Screening crystals that contain silicon for a target mean nearest-neighbour distance

Out of 11 crystals that contain silicon, we want the one with a mean nearest-neighbour distance of 1.868 Å, within 0.008 Å. Calculations use rigid-ion Morse in LAMMPS and treat one candidate at a time.

The mean atomic mass is already known for every candidate and is listed below.

| candidate | structure | mean atomic mass (u) |
|---|---|---|
| MgSiO3 | Imm2 | 20.08 |
| Zr2SiGeO8 | Cm | 34.26 |
| Al2Si2O7 | C2/c | 20.19 |
| Zn4SiGe3O12 | R3 | 34.97 |
| MgSiO3 | Pbcn | 20.08 |
| MgZn3Si2Ge2O12 | P1 | 30.69 |
| ZrSiO4 | C2 | 30.55 |
| Zr2SiGeO8 | P3m1 | 34.26 |
| SiSn3O8 | R-3 | 42.68 |
| SiGe2SnO8 | Pmm2 | 35.00 |
| Si2GeSnO8 | P3 | 31.29 |

In earlier work on crystals that contain silicon, crystals with a higher mean atomic mass mostly had a larger mean nearest-neighbour distance. We rely on this trend, within crystals that contain silicon, to pick the next candidate. Starting with MgSiO3 (Pbcn), we find a mean nearest-neighbour distance of 1.675 Å. With the value too low, the next choice is Zr2SiGeO8 (P3m1), which has a higher mean atomic mass of 34.26 u and gives 1.795 Å. The result is below target, so SiSn3O8, with a higher mean atomic mass of 42.68 u, is next. It gives 1.923 Å. The value exceeds the target, so SiGe2SnO8, with a lower mean atomic mass of 35.00 u, comes next and gives 1.868 Å. That makes it the crystal we set out to find.